Which of 9 crystals that contain lead has a maximum zone-centre phonon frequency without LO shift of 790 cm⁻¹, within 20 cm⁻¹? The candidates were calculated one at a time with MACE-MPA-0 in MACE to answer this.

The candidates are listed below together with their mean atomic mass, known in advance.

\begin{tabular}{lr}
\hline
candidate & mean atomic mass (u) \\
\hline
Zr2ZnPbO6 (P4/mmm) & 55 \\
CaTaFePbO6 (F-43m) & 58 \\
LaTaPb2O6 (I4/m) & 83 \\
Ti6GaPb (Pm-3) & 71 \\
TiNbPb2O6 (P4mm) & 65 \\
ZrPbSe3 (P4mm) & 107 \\
Si14GePb (P-42m) & 42 \\
Pb5SeS4 (R-3m) & 124 \\
NbSnPb2Se6 (P4/mmm) & 110 \\
\hline
\end{tabular}

Among crystals that contain lead, a higher mean atomic mass has mostly gone along with a lower maximum zone-centre phonon frequency without LO shift in earlier results, which served as a guide in this search.

The first calculation, for Pb5SeS4, gives a maximum zone-centre phonon frequency without LO shift of 251 cm⁻¹. As the result falls short of the target, CaTaFePbO6, with a lower mean atomic mass of 58 u, is calculated next and gives 736 cm⁻¹. A linear estimate from the two latest results places the target near a mean atomic mass of 51 u, so Zr2ZnPbO6, whose mean atomic mass of 55 u is the closest among those remaining, is next. It gives 786 cm⁻¹. After three runs, Zr2ZnPbO6 is found to meet the target of 790 cm⁻¹, with 786 cm⁻¹.